For Ga4InSbP4 (R3m), which strain along [0001] under uniaxial stress brings the volume per atom to 22.64 Å³? We accept a result within 0.01 Å³. Calculations are done with PET-OMAD-S, using UPET. The available settings are -1, -0.5, 0, +0.5 and +1 %. No other values can be run.

First run: 0 %. Result: 22.69 Å³. We try −0.5 % next, because the value is too high and stretching a crystal usually gives it more volume. The run gives 22.64 Å³. The result lies within the tolerance, so the search is over.